Mean nearest-neighbour distance of TlCuSe2 (I-42d) as a function of biaxial strain in the (110) plane

This entry determines the biaxial strain in the (110) plane at which the mean nearest-neighbour distance of TlCuSe2 (I-42d) reaches 2.430 Å, within 0.001 Å, using LDA calculations in GPAW. The data cover the settings -2.25, -1.5, -0.75 and 0 % and no others.

The search begins at 0 %, with a result of 2.437 Å. At this point the value is too high. From physics, stretching a crystal usually moves its atoms apart, so -1.5 % comes next, with a result of 2.423 Å. Drawing a straight line through the two latest results puts the target near -0.75 %. At -0.75 %, the nearest setting, the result is 2.430 Å. That result meets the target of 2.430 Å within the tolerance, so no further runs are needed.